### Tuning the volume per atom of LaTe (rock salt) by share of Te replaced by S

The aim is the share of Te replaced by S that brings the volume per atom of LaTe (rock salt) to 31.394 Å³ within 0.500 Å³. The calculations use WC in Quantum ESPRESSO 7.5. Calculations are available only at 0, 33.3, 66.7 and 100 %.

Starting at 66.7 %, we obtain 27.485 Å³. The value is too low. One run cannot indicate the direction, so we add a second run at 33.3 %, which gives 30.149 Å³. We continue in the same direction to 0 %, since the previous step did not go far enough. This gives 32.777 Å³. Although 31.394 Å³ falls between the results for the adjacent settings 0 % and 33.3 %, neither lies within the tolerance. The closest result is 30.149 Å³, from 33.3 %. A linear estimate between the two places the target at about 18 %.

The table below lists every run described above, in chronological order.

```
share replaced (%)  volume per atom (Å³)
66.7                              27.485
33.3                              30.149
0                                 32.777
```